To find the pressure at which SiGeC (Ima2) attains a mean nearest-neighbour distance of 1.8459 Å, within 0.0020 Å, we performed a series of r2SCAN calculations with VASP. Since runs are possible only at 0, 3, 6 and 9 GPa, the answer is restricted to these values.

Starting at 0 GPa, we obtain 1.8728 Å.

It is known that pressure usually brings the atoms closer together. As the current result was too high, this pointed to 6 GPa as the next setting, and the run there gave 1.8472 Å.

The run at 6 GPa meets the target with a value of 1.8472 Å, concluding the search after two runs.